Here the question is which of 12 crystals of space group I4/mcm reaches a volume per atom of 15.81 Å³, give or take 0.50 Å³. The volume per atom is computed for one candidate at a time, with PET-OMAD-S in UPET 0.3.1.

The mean atomic mass of each candidate is already known and is listed below.

| candidate | mean atomic mass (u) |
|---|---|
| TiZnO3 | 32.2 |
| KHF2 | 19.5 |
| Mo5Ge3 | 87.2 |
| Hf2Ir | 183.1 |
| Mg5Ge3H | 37.8 |
| Sr5Ge3H | 73.0 |
| ZnCdTe2 | 108.2 |
| SrSnO3 | 50.9 |
| Nb5Si3 | 68.6 |
| ZnSnTe2 | 109.8 |
| SrHfO3 | 62.8 |
| In2Ag | 112.5 |

Earlier results for crystals of space group I4/mcm show that those with a higher mean atomic mass mostly have a larger volume per atom, and we use this to guide the choice.

We start with TiZnO3, which gives 10.31 Å³.

The result is too low. Going to a higher mean atomic mass leads us to Sr5Ge3H (mean atomic mass 73.0 u), with a result of 27.83 Å³.

We next take SrSnO3, whose mean atomic mass of 50.9 u is closest to the linear estimate of 45.0 u from the last two results. It gives 13.20 Å³.

From a straight line through the two most recent results, the target corresponds to a mean atomic mass of about 54.8 u. The closest remaining crystal is SrHfO3 (62.8 u), with a result of 13.43 Å³.

The value is too low. Nb5Si3, whose mean atomic mass is higher at 68.6 u, comes next and gives 15.84 Å³.

This crystal therefore meets the target of 15.81 Å³, and the search is complete.